The task is to find the share of S replaced by Te at which ZnHgSeS (P3m1) has a band gap of 0.98 eV, to within 0.05 eV, using calculations with HSE06 in the unnamed code. The structures entering these calculations come from an earlier relaxation with PBE. Only 0, 33.3, 66.7 and 100 % are available as settings for the runs, and any answer must be chosen from among them.

At 66.7 %, where we start, the calculation gives 0.62 eV. This is too low, and from a single run we cannot tell which way to go, so we make a second run at 0 %. It gives 1.14 eV. The linear estimate based on the last two runs is about 21 %. Since 33.3 % is the nearest setting we have, we run there and find 0.96 eV. Since the value now falls within the tolerance, no further runs are needed, and the search finishes after three runs.